For CaMgSi2O6 (C2/c) I look for the strain along [010] under uniaxial stress that brings the transverse strain to 0.151 % within 0.030 %. The runs are PBE calculations done in Quantum ESPRESSO. I can only run calculations at the following settings: -1.5, -0.75, +0.75 and +1.5 %.

I start at +1.5 % and obtain -0.318 %. The value so far is too low. Since a crystal that is stretched in one direction usually shrinks across it, I move to -0.75 %, which gives 0.171 %. This meets the target of 0.151 % within the tolerance, so no further run is needed. If I interpolate between the runs, exactly 0.151 % falls at roughly -0.658 %.